Goal: a minimum direct gap of 0.702 eV for Ga4Se3S (P3m1), within 0.050 eV, by adjusting the biaxial strain in the (0001) plane. All runs use PBE+D3(BJ) in SIESTA 5.4.2. The workflow only runs at a fixed set of settings, so I can choose among -2, -1, 0, +1 and +2 % and no other values.

At +2 %, the first calculation yields 0.526 eV. Run one was made at the extreme setting and fell short of the target. With the remaining settings all on one side, +1 % came next. Its result was 0.737 eV. That is within the tolerance, so the search stops here. By interpolation between runs, the setting for exactly 0.702 eV is about +1.17 %.